Using PET-OMat-S in UPET, we search for the strain along [100] under uniaxial stress at which the volume per atom of Hf2CN (C2/m) lies within 0.01 Å³ of 12.06 Å³. The setting cannot be varied freely here, because results can be obtained at -3, -2, -1 and 0 % and at no other values.

A first calculation at 0 % yields 12.12 Å³.

So far the value is too high. Since stretching a crystal usually gives it more volume, the next setting should lie on the side that corrects this, and we therefore try -2 %, which gives 12.00 Å³.

From a linear estimate through the last two runs, the target should lie near -1.0 %. The closest setting on offer is -1 %, which gives 12.06 Å³.

Since this is close enough to the target of 12.06 Å³, no further runs are needed.